Candidates are 14 crystals of four elements. Want density at 14.003 g/cm³, within 0.200 g/cm³. SevenNet-l3i5 in SevenNet, one at a time. Each candidate's mean atomic mass is already available. Here it is.

```
candidate   structure  mean atomic mass (u)
GaInCu2Se4      I-42m                  78.4
Ti2SnPbO6         R32                  51.8
KGdSeO            R3m                  72.8
NiPd2PtSi4         Pm                  72.4
SiGeSnO6           P2                  35.0
Ba2ZrSnO6      P4/mmm                  58.1
Zr2HfNb2N5       I4mm                  61.7
SrZrCo4Ge4       C2/m                  70.5
ZrHfVRe3       P6_3mc                 146.5
Na2HIO           Pnma                  38.0
LaTa2AgO7       I-4m2                  65.5
AlGa2InP4          Cm                  50.6
NaLaZr2O6        Imm2                  44.0
SiGe2PbO8          P2                  42.4
```

For crystals of four elements, a higher mean atomic mass mostly goes with a higher density. That is from earlier results. We use it to pick the next candidate.

Run 1 is Na2HIO. Its density comes out at 2.500 g/cm³.

Under target, so higher mean atomic mass next. Candidate ZrHfVRe3, mean atomic mass 146.5 u. Result: 14.069 g/cm³.

This is the one. We stop here.